Share of Ni replaced by Al required for a given lattice parameter c of Ni6SiGe (P4/mmm)

The target is a lattice parameter c of 6.8458 Å for Ni6SiGe (P4/mmm), to within 0.0200 Å. The setting varied is share of Ni replaced by Al, and each run uses PBEsol in Quantum ESPRESSO. Runs exist for 0, 4.17, 8.33 and 16.67 % only.

The first run, at 0 %, gives 6.9860 Å.
Too high a value at the very first setting, which lies at one end of the range, leaves settings on one side only. Of these, 4.17 % is tried next and gives 6.9403 Å.
Drawing a straight line through the two latest results puts the target near 12.8 %. At 16.67 %, the nearest setting, the result is 6.6608 Å.
On a straight line through the previous two results the target falls at about 8.4 %. Running at 8.33 %, the nearest setting, gives 6.8521 Å.
The search is complete after four runs, since the result lies within the tolerance.

For reference, the runs appear here in the order in which they were made.

| share replaced (%) | c (Å) |
|---|---|
| 0 | 6.9860 |
| 4.17 | 6.9403 |
| 16.67 | 6.6608 |
| 8.33 | 6.8521 |